This section searches for the strain along [0001] under uniaxial stress at which Si9Ge5 (R3m) has a uniaxial stress of -0.9 GPa, within 0.2 GPa. The runs use GFN1-xTB in tblite. Results are available for -1.5, -0.75, +0.75 and +1.5 %, and nowhere in between.

At +1.5 %, the starting run gives 1.9 GPa. It is known that more stretching needs more tensile stress. With the current value too high, the next setting is -0.75 %, and it gives -1.0 GPa. Since this lies within the tolerance of the target, no further runs are needed.